## Which biaxial strain in the (10-10) plane gives the wanted band gap for SeCO (R3m)

I want the biaxial strain in the (10-10) plane at which the band gap of SeCO (R3m) reaches 6.53 eV, within 0.01 eV. I calculate it with GLLB-SC in GPAW. The geometries come from an earlier HSE06+D3 relaxation. Runs are possible at 0, +1.5, +3 and +4.5 % only.

First run, at +3 %: 6.48 eV.
Too low, direction unknown. I try +1.5 % and get 6.43 eV.
From a straight line through the last two runs: about +4.5 %. Next run at +4.5 %, the closest I can use. Result: 6.52 eV.
That meets the target of 6.53 eV, and I end the search.